# Selecting one of the crystals of space group P3m1 by its mean nearest-neighbour distance

The mean nearest-neighbour distance is to be calculated with PBEsol in the unnamed plane-wave code, one crystal at a time, until one of 10 crystals of space group P3m1 is found with a value of 2.10 Å, within 0.02 Å. Known values of the mean atomic mass for the candidates are as follows.

| candidate | mean atomic mass (u) |
|---|---|
| Zn5HgSe2S4 | 68 |
| Mn3PtRu2Sb3 | 103 |
| GaInAs2 | 84 |
| ZnCd2Te3 | 112 |
| LiNiSO | 28 |
| TiRuMo2N4 | 50 |
| Zr4TaV3C4N4 | 50 |
| Al6AsPN4 | 27 |
| HfTaNbC3 | 81 |
| HfMoSi2C4 | 47 |

In earlier results for crystals of space group P3m1, those with a higher mean atomic mass mostly also had a larger mean nearest-neighbour distance. This trend is used to decide which candidate to try next.

The first candidate is GaInAs2, with a mean nearest-neighbour distance of 2.50 Å.

The value is too high. We move to a lower mean atomic mass and take HfMoSi2C4 (47 u), which gives 1.94 Å.

Because the last result falls short of the target, Zn5HgSe2S4 is taken next for its higher mean atomic mass of 68 u. Its result is 2.35 Å.

Since the value is too high, the next crystal should have a lower mean atomic mass. The choice is TiRuMo2N4, at 50 u, and it yields 2.10 Å.

This value satisfies the tolerance, and the search among the crystals stops with this one.